Among 13 crystals of space group Cm, we look for one with a formation energy of -1.391 eV/atom, within 0.060 eV/atom. The formation energy is calculated with AM05 in SIESTA for one candidate after another.

The volume per atom of each candidate is known from earlier calculations and is listed below.

| candidate | volume per atom (Å³) |
|---|---|
| In2AsP | 27.398 |
| Al2AsP | 21.998 |
| Al2In3BAs6 | 24.123 |
| MgZn4HgO6 | 12.789 |
| GeBi3 | 31.329 |
| Ga2AsP | 21.877 |
| YZrHfTi | 22.618 |
| HfNb2GeO8 | 13.976 |
| Si5Ge7 | 21.929 |
| Ti3Mo3C5 | 10.828 |
| Mg4IBr7 | 28.063 |
| Si7Sn9 | 28.236 |
| CoNiPt6Si8 | 14.022 |

Earlier results for crystals of space group Cm show that those with a larger volume per atom mostly have a higher formation energy. We use this to guide the choice.

The search opens with Si7Sn9. Its formation energy is 0.138 eV/atom. Since we are above the target, we choose a crystal with a smaller volume per atom. CoNiPt6Si8, at 14.022 Å³, gives -0.706 eV/atom. The result is above the target. We therefore try MgZn4HgO6, with a smaller volume per atom of 12.789 Å³, and obtain -1.400 eV/atom. The search is finished, since this crystal comes close enough to -1.391 eV/atom. It took three runs.